### Setting the density of Zr4V4ReW3 (C2/m) through the choice of strain along [100] under uniaxial stress

At which strain along [100] under uniaxial stress does the density of Zr4V4ReW3 (C2/m) come to 10.37 g/cm³, within 0.01 g/cm³? This is determined with PBE in VASP 6.6.1. The accessible settings are limited to -2, -1, 0, +1 and +2 %.

A first run at 0 % gives 10.34 g/cm³. −2 % is chosen next because the value is too low and stretching a crystal usually lowers its density. It gives 10.39 g/cm³.

From a straight line through the last two results, the target lies at about −1.2 %. We run at −1 %, the nearest setting available, and obtain 10.37 g/cm³. The target of 10.37 g/cm³ is thus met within tolerance, after three runs.